Which of the crystals that contain aluminium has the volume per atom we want

The goal: among 10 crystals that contain aluminium, find a volume per atom of 24.9 Å³. Within 0.8 Å³ is fine. The volume per atom comes from PBE, run in VASP, candidate by candidate. We don't have to calculate the mean atomic mass. It's already known for every candidate:

| candidate | mean atomic mass (u) |
|---|---|
| Al3Ga3BiSb3As2 (Cm) | 84.52 |
| AlGa3InAs5 (Imm2) | 72.56 |
| Al2GaIn3Sb4As2 (Cm) | 92.09 |
| Al2Ga3In5Sb10 (Pm) | 102.74 |
| Al2Ga5In3Sb10 (Pm) | 98.23 |
| Al2Ga3As3N2 (R3m) | 51.59 |
| YScAl2O6 (R3) | 28.38 |
| Al3Ga2As2P3 (R3m) | 46.32 |
| Al4Co3Ni (R3) | 42.93 |
| AlInAs2 (R3m) | 72.91 |

Earlier results for crystals that contain aluminium show a pattern. Those with a higher mean atomic mass mostly have a larger volume per atom. We use that to pick the next candidate. Let's begin with Al2Ga3As3N2. We get 18.4 Å³. Too low. So next we want a higher mean atomic mass. That's AlGa3InAs5, at 72.56 u. It gives 24.8 Å³. That is close enough to 24.9 Å³. We are done after two runs.